Calculations with LDA, run in VASP, are used to find the biaxial strain in the (10-10) plane that gives Li2ICl (R-3m) a minimum direct gap of 2.98 eV within 0.01 eV. Runs may be made at -3.6, -2.4, -1.2 and 0 %. No other settings are possible.

At 0 %, the first calculation yields 3.15 eV. The first value, obtained at the extreme setting, exceeds the target. Only one side is left open, and the next run, with −2.4 %, gives 3.05 eV.

A linear estimate through the two latest runs gives about −4.1 %. The run at the nearest setting, −3.6 %, yields 2.98 eV. Since this is within the tolerance, the search is closed, having taken three runs in total.